Strain along [001] under uniaxial stress as a means of setting the volume per atom of Hg2MoO4 (P2_1/c)

The aim is to find the strain along [001] under uniaxial stress at which Hg2MoO4 (P2_1/c) has a volume per atom of 18.143 Å³, to within 0.007 Å³. Calculations were carried out with rev-vdW-DF2 in VASP. Calculations are available only at 0, +0.8, +1.6 and +2.4 %.

A first calculation at 0 % gives a value of 18.130 Å³. The result up to this point is too low. Given that stretching a crystal usually gives it more volume, the setting +1.6 % is taken next, and it gives 18.197 Å³. The results at 0 % and +1.6 % lie on either side of the target. A calculation at the intermediate setting +0.8 % yields 18.165 Å³. The target of 18.143 Å³ lies between the results for 0 % and +0.8 %, which are neighbouring settings, but neither result falls within the tolerance. The closer of the two is 0 %, with 18.130 Å³. Linear interpolation between the two results places the target at about +0.30 %.